Selecting from crystals of space group Pm a crystal with a required density

Out of 11 crystals of space group Pm, I looked for one with a density of 5.6 g/cm³, within 0.1 g/cm³. Each candidate was calculated in turn using PET-MAD-S 1.6 in UPET 0.3.1.

The mean atomic mass of each candidate is already known and is listed in the table below.

| candidate | mean atomic mass (u) |
|---|---|
| MgZnCd2TeS3 | 67.3 |
| Al2Ga2As2PN | 48.5 |
| Hf5GeN8 | 76.9 |
| SiC3N4 | 15.0 |
| Ga4In6SbAs3P6 | 75.0 |
| Al6Sb2AsP3 | 47.8 |
| GaIn7As8 | 92.1 |
| Zr4Al2SbP | 71.4 |
| Ga2Tl2SeS3 | 90.4 |
| Al2Ga4Sb3N3 | 61.7 |
| Al2In2As3P | 67.4 |

The choice of candidates was guided by earlier results for crystals of space group Pm, in which a higher mean atomic mass is mostly accompanied by a higher density. For the first candidate, MgZnCd2TeS3, the density is 4.4 g/cm³. Since the result is too low, I moved to GaIn7As8, whose mean atomic mass is higher at 92.1 u, and this gives 5.5 g/cm³. As this falls within the tolerance, this crystal is the one sought, and no further crystals were examined.